# Choosing among crystals that contain iron by volume per atom

Among 9 crystals that contain iron, which one has a volume per atom of 13.2 Å³, to within 0.1 Å³? Each candidate is calculated in turn with PBE+U, using VASP 6.6.1.

The table below lists the mean atomic mass of each candidate, which is already known.

```
candidate    structure  mean atomic mass (u)
RbK2FeO3          C2/m                    38
BaCr2Fe2O8         R-3                    37
Sr3FeSbO6         R-3c                    49
EuAl4Ga4Fe4     I4/mmm                    59
BaFePO5             C2                    38
CaFeSi2O6         C2/c                    25
K2NaFeF6         Fm-3m                    27
Zn2Fe3NiO8        R-3m                    35
KFe3F10           Pma2                    28
```

To guide the choice, we rely on earlier results for crystals that contain iron: where the mean atomic mass is higher, the volume per atom is mostly larger as well.

1. The first candidate is CaFeSi2O6, whose volume per atom comes out at 11.7 Å³.
2. To bring the value up, we pick a crystal with a higher mean atomic mass: KFe3F10, at 28 u. This gives 13.2 Å³.

That matches the target of 13.2 Å³ within the tolerance, and the search is complete after two runs.